Task: which of 9 films with (11-20) faces has an electron affinity of 3.62 eV, within 0.06 eV? We calculate the electron affinity with PBEsol+D3(BJ) in GPAW 26.7.0, one candidate at a time. Before these calculations, the structures were relaxed with a different method, r2SCAN. Here is the band gap for each candidate, taken from earlier calculations.

| candidate | crystal structure | film | band gap (eV) |
|---|---|---|---|
| GePb2C(11-20) | R3m | 4.0 Å | 0.50 |
| AlBN2(11-20) | P3m1 | 8.6 Å | 2.80 |
| MgBeSe2(11-20) | P3m1 | 5.8 Å | 2.85 |
| Ge3Sn(11-20) | P3m1 | 8.3 Å, H-capped | 1.10 |
| Ga2AsN(11-20) | P3m1 | 7.1 Å | 0.64 |
| MgHg2S3(11-20) | P3m1 | 6.2 Å | 1.45 |
| InBP2(11-20) | R3m | 3.6 Å | 1.16 |
| Al2GaAs2P(11-20) | P3m1 | 5.9 Å | 0.41 |
| GaInSbP(11-20) | P3m1 | 8.4 Å | 0.98 |

Which candidate comes next? For films with (11-20) faces, earlier results help. A larger band gap there mostly means a smaller electron affinity.

1. First we calculate Ga2AsN(11-20). Its electron affinity is 4.39 eV.
2. The result is too high. Next comes a crystal with a larger band gap. We take MgHg2S3(11-20) (1.45 eV) and get 4.36 eV.
3. Too high. We move to a larger band gap and choose AlBN2(11-20), whose band gap is 2.80 eV. The result is 2.40 eV.

After three runs, no crystal was found. The results point to a band gap from 1.45 eV to 2.80 eV. None of the remaining candidates falls in this window. MgHg2S3(11-20) came closest, at 4.36 eV.